Search over share of Hf replaced by Al for a set lattice parameter a in Hf5NbC6 (C2/m)

At what share of Hf replaced by Al does the lattice parameter a of Hf5NbC6 (C2/m) reach 5.4801 Å, within 0.0100 Å? Calculations with PBE in VASP answer this. The choice of setting is limited to 0, 20, 60, 80 and 100 %.

The first run, at 20 %, gives 5.5902 Å. Too high. A single run cannot show the direction, so 60 % is tried next. It gives 5.5021 Å. Still short of the target, though the last step helped. The search goes on to 100 %. There the value is 5.2810 Å. The results at 60 % and 100 % bracket the target. 80 % lies between them and is tried next. The result is 5.4755 Å. The search ends here, after four runs. The result is within the tolerance.